**Finding the biaxial strain in the (010) plane that gives TiTaNbN3 (Imm2) a target density**

For TiTaNbN3 (Imm2), the biaxial strain in the (010) plane is varied until the density reaches 9.10 g/cm³ within 0.02 g/cm³. All runs use SevenNet-0 in SevenNet. The workflow accepts 0, +1.2, +2.4 and +3.6 % as settings and no others.

A first calculation at 0 % gives 9.54 g/cm³.

It is known that stretching a crystal usually lowers its density. As the value so far is too high, +1.2 % is the appropriate next setting. It yields 9.39 g/cm³.

The linear estimate from the last two runs is about +3.5 %. The run at +3.6 %, the closest available setting, gives 9.11 g/cm³.

This is within the tolerance of the target, and the search ends after three runs.